Using FLEUR MaX-R8.1 with PBEsol, we change the strain along a shortest lattice vector under uniaxial stress for Bi2S3 (single layer) until its minimum direct gap lies within 0.010 eV of 1.336 eV. Geometries come from an earlier relaxation with PBE. You can run the calculation at 0, +1.5, +3 and +6 %, but at no other setting.

Starting point: 0 %, giving 1.410 eV. The first run used an end setting of the range and its result was too high, so only settings on one side remain. The next is +1.5 %, which gives 1.378 eV. From a straight line through the last two points, the target lies at about +3.5 %. At +3 %, the nearest available setting, the run gives 1.329 eV. That meets the target 1.336 eV within the tolerance. Search complete after three runs.